### Which of the crystals that contain aluminium has the wanted band gap?

Among 11 crystals that contain aluminium, the one with a band gap of 3.232 eV is to be found, to within 0.100 eV. The candidates are calculated one at a time in VASP 6.6.1 with PBE. The crystal structures used here had been relaxed beforehand with a different method, PBEsol. The following table lists the mean atomic mass of each candidate, which is already known.

```
candidate           mean atomic mass (u)
AlGa3O6 (R-3)                       33.2
Al5Ga3N8 (Pm)                       28.5
LaAl3Au (I4mm)                      83.4
YSc2Al2N5 (R-3m)                    30.3
ScAlBi2O6 (P4/mmm)                  58.6
Al6Cu (C2/m)                        32.2
AlCoAu (P3m1)                       94.3
AlGa2BAs2N2 (Pm)                    44.4
Al3Ga3Cd2 (P-4m2)                   64.4
AlGa2As2P (Imm2)                    57.9
AlAsO4 (I-4)                        27.7
```

Earlier results for crystals that contain aluminium show that those with a higher mean atomic mass mostly have a smaller band gap. This is used to guide the choice of the next candidate.

To begin with, the band gap of AlAsO4 is calculated. It is 4.356 eV.

A higher mean atomic mass should bring the value down, so AlGa2BAs2N2 is chosen, with 44.4 u. Its result is 0.000 eV.

The next candidate is chosen with a straight line through the last two results, which meets the target at a mean atomic mass of about 32.0 u. This is closest to Al6Cu (32.2 u), which gives 0.000 eV.

This result is too low, so a crystal with a lower mean atomic mass is chosen next: Al5Ga3N8, whose mean atomic mass is 28.5 u. It gives 3.230 eV.

Since the result is close enough to the target, 3.232 eV, this crystal is taken as the answer.